This search covers 13 crystals of space group I4/mmm. The goal is a formation energy of −1.7250 eV/atom, within 0.0700 eV/atom. Each candidate is calculated in turn with PBE in Quantum ESPRESSO.

For reference, the table gives the mean nearest-neighbour distance of all candidates. The numbers are from earlier calculations.

| candidate | mean nearest-neighbour distance (Å) |
|---|---|
| CsMn2Bi2 | 3.065 |
| ZrHf4N5 | 2.265 |
| MnGaNi2 | 2.543 |
| MnAl4Ni | 2.473 |
| GaCu2 | 2.571 |
| LaC2 | 1.744 |
| CaAg2P2 | 2.606 |
| Nb2V3C5 | 2.104 |
| SrFe2Bi2 | 2.885 |
| AgAuSn | 2.818 |
| Sr4ZrHfTi2O12 | 2.162 |
| ZrTi2N3 | 2.102 |
| Sc2GaInN4 | 2.207 |

The choice of candidate relies on earlier results for crystals of space group I4/mmm. In those results, the formation energy is mostly higher where the mean nearest-neighbour distance is larger.

First, GaCu2 is calculated. It gives −0.0642 eV/atom. The last result is too high. A smaller mean nearest-neighbour distance should help, so ZrTi2N3 (2.102 Å) is calculated. It gives −1.6887 eV/atom. The result is within the tolerance of the target. This crystal is the answer, found after two runs.